### Biaxial strain in the (001) plane required for a target strain normal to the plane of CuRh2Se4 (spinel)

Target: a strain normal to the plane of 0.80 % for CuRh2Se4 (spinel), within 0.20 %, set by biaxial strain in the (001) plane. Runs use MACE-MPA-0 in MACE 0.3.16. The choice of setting is restricted to -1.6, -0.8, +0.8 and +1.6 %.

The first run, at +1.6 %, gives -1.62 %. The value so far is too low. Since a crystal that is stretched in a plane usually gets thinner across it, the next setting is -0.8 %, which gives 0.86 %. The result is within the tolerance, so the search stops here, after two runs.